# A target mean nearest-neighbour distance in crystals that contain mercury

The goal: among 11 crystals that contain mercury, find a mean nearest-neighbour distance of 2.70 Å. Within 0.03 Å is fine. The mean nearest-neighbour distance comes from PET-OMat-S, run in UPET, candidate by candidate. Here's the mean atomic mass of each candidate. That part is known already.

\begin{tabular}{lrr}
\hline
candidate & structure & mean atomic mass (u) \\
\hline
ZnCdHgTe3 & Cc & 127 \\
LiHg & CsCl type & 104 \\
Cu2HgSiTe4 & I-42m & 108 \\
Zn2CdHgS4 & P-42m & 72 \\
SrHg & CsCl type & 144 \\
Mn2HgTe3 & Imm2 & 116 \\
ZrHg3 & Cu3Au type & 173 \\
Mg3HgSe2S2 & Cmm2 & 62 \\
MnAl4HgSe8 & F-43m & 71 \\
CdHgS2 & Pmn2\_1 & 94 \\
HgPbTe2 & P4/mmm & 166 \\
\hline
\end{tabular}

In crystals that contain mercury, earlier results link the two. A higher mean atomic mass mostly means a larger mean nearest-neighbour distance. We let that steer the choice.

1. First candidate: Zn2CdHgS4. Result: 2.43 Å.
2. Too low. So next we want a higher mean atomic mass. That's LiHg, at 104 u. It gives 2.89 Å.
3. The straight line through the last two results hits the target near 91 u in mean atomic mass. Of the crystals left, CdHgS2 is nearest, with 94 u. It comes out at 2.58 Å.

Here is where the search stands after three runs. Going by the results and the rule that guided us, the crystal we want should have a mean atomic mass between 94 u and 104 u. No candidate left to try sits in that window. The closest result was for CdHgS2, with 2.58 Å.